Take BaPbSO (R3m). Which strain along [0001] under uniaxial stress gives it a transverse strain of -0.226 %, to within 0.050 %? We'll find out by running PBE in VASP 6.6.1. We can't pick any setting we like. We can run at -2, -1, +1 and +2 %, and only there.

The first run is at +2 %, and it gives -0.496 %. Right now we are too low. Here is the physics: a crystal that is stretched in one direction usually shrinks across it. That points to -1 %. The result is 0.273 %. Put a straight line through those two points. The target sits at roughly +0.9 %. We run +1 %, the nearest setting, and get -0.257 %. That is close enough to -0.226 %. The search is done after three runs.